We search 12 crystals that contain calcium for a Young's modulus of 81.82 GPa, allowing 3.00 GPa either way. One candidate at a time, the Young's modulus is calculated with MACE-MPA-0 in MACE. The table below gives the volume per atom for each candidate, taken from earlier calculations.

```
candidate   structure  volume per atom (Å³)
CaHf2Pb2       P4/nmm                  28.4
Ca2RuH6         Fm-3m                  10.5
BaCa2PbS       P4/mmm                  36.0
CaCd5O6         P-62m                  16.2
SrCaSb4O12      P-31m                  14.5
Ca2Ti2SO5        Fmm2                  14.4
CaOsS3         I4/mcm                  19.0
CaRuSO2        P4/mmm                  15.7
Ca2ScRuO6        C2/m                  12.3
SrCa2Te3         C2/m                  34.5
Ca3GaN3        P4/mmm                  16.5
CaLa2NbO6      P2_1/c                  14.4
```

Earlier results for crystals that contain calcium show that those with a larger volume per atom mostly have a lower Young's modulus. We use this to guide the choice among the candidates.

The first candidate is CaLa2NbO6, and its Young's modulus comes out at 118.72 GPa. The result is above the target. We therefore move to a larger volume per atom and try CaOsS3 (19.0 Å³), which gives 83.23 GPa. This is the crystal that meets the target, found after two runs.